Calculations with SevenNet-0 in SevenNet 0.13.0 were run on one candidate at a time to find which of 13 crystals of space group P-6m2 had a shear modulus of 17.45 GPa, within 4.00 GPa.

The following values of volume per atom, one per candidate, came from earlier calculations.

| candidate | volume per atom (Å³) |
|---|---|
| ZrTaSe2 | 22.694 |
| Mg4ZnNi3O8 | 11.456 |
| Co6WMo | 11.580 |
| TiV2CN2 | 9.466 |
| MgIn2SnO6 | 13.100 |
| Gd2GaAu2Sb | 23.353 |
| LiMn6In3Sb3 | 17.787 |
| Mn3Al3Co2 | 13.449 |
| V2W3C5 | 10.052 |
| WMo3N4 | 10.249 |
| TaInO2 | 15.120 |
| TaNbCN | 11.424 |
| TaNbCo4 | 12.759 |

For crystals of space group P-6m2, earlier results indicated that shear modulus mostly fell as volume per atom rose, with a larger volume per atom giving a lower shear modulus. Candidates were chosen accordingly.

The first candidate was MgIn2SnO6, with a shear modulus of 31.28 GPa.

Being too high, the value called for a crystal with a larger volume per atom. TaInO2, at 15.120 Å³, was chosen and gave 22.09 GPa.

A straight line through the last two results gave about 16.140 Å³ for the volume per atom at the target. The candidate left closest to this was LiMn6In3Sb3, at 17.787 Å³, and it gave 22.68 GPa.

Contrary to the rule of thumb, LiMn6In3Sb3 moved the result away from the target. This showed that volume per atom alone did not decide the outcome, and the search went on. Since the last result exceeded the target, ZrTaSe2 was tried next, as its volume per atom of 22.694 Å³ was larger. It gave 28.48 GPa.

ZrTaSe2 went against the expected trend, moving the result away from the target. Since volume per atom did not account for this alone, the search continued. Since the last result exceeded the target, Gd2GaAu2Sb was tried next, as its volume per atom of 23.353 Å³ was larger. It gave 18.62 GPa.

The tolerance was met with this crystal, and the search ended.